### Finding the strain along [001] under uniaxial stress that gives Zr2Hf3C5 (C2/m) a chosen transverse strain

The task is to find the strain along [001] under uniaxial stress at which Zr2Hf3C5 (C2/m) has a transverse strain of -0.33 %, within 0.04 %. The calculations use PET-OMat-S in UPET. Runs are possible only at -1.6, -0.8, +0.8 and +1.6 %.

The first run is at -0.8 % and gives 0.19 %. So far the value is too high. It is known that a crystal that is stretched in one direction usually shrinks across it. This points to +1.6 % as the next setting. The result is -0.36 %. The result is close enough to the target. No further runs are needed. An exact value of -0.33 % would lie at about +1.469 %, by interpolation between the runs.